The goal was to identify which of 13 crystals of four elements has a minimum direct gap of 1.996 eV to within 0.200 eV. For this purpose, the minimum direct gap was calculated with PW91 in GPAW 26.7.0, one candidate after another. The crystal structures used in these calculations had been relaxed beforehand with PBEsol.

The mean atomic mass of each candidate is already known and is listed in the following table.

| candidate | mean atomic mass (u) |
|---|---|
| Mg4SiSnO8 (C2/m) | 26.6 |
| Ba2ScTaO6 (P4/mmm) | 59.7 |
| Mg3Zn5SeS7 (P3m1) | 44.0 |
| KLaTi2O6 (Amm2) | 37.0 |
| Li2Ga2Te3Se (Fmm2) | 76.9 |
| NaMgHCl2 (P2/m) | 23.8 |
| Na2MgC2O6 (R-3) | 17.3 |
| AlGa2In3N6 (P3m1) | 49.6 |
| Sc2BiIO4 (P4/mmm) | 61.2 |
| ZrSnPb2O6 (I4mm) | 72.0 |
| Al5GaSb4P2 (Cm) | 62.8 |
| MgCdSnO3 (P3m1) | 50.6 |
| Sc2CuAgCl8 (P-4) | 45.4 |

Earlier results for crystals of four elements link a higher mean atomic mass to a smaller minimum direct gap in most cases, and this tendency served as a guide in choosing among them.

1. The search started with Li2Ga2Te3Se, whose minimum direct gap comes out as 0.334 eV.
2. As the value lies below the target, the search continued with Ba2ScTaO6, which has a lower mean atomic mass of 59.7 u and gives 2.921 eV.
3. A straight line through the last two results puts the target at a mean atomic mass of about 65.8 u. Of those left, Al5GaSb4P2 comes nearest (62.8 u), and it gives 0.515 eV.
4. This is below the target, so we turned to a crystal with a lower mean atomic mass, namely Sc2BiIO4 (61.2 u), which gives 2.166 eV.

The crystal thus meets the target of 1.996 eV within the tolerance and is the one the search was aimed at.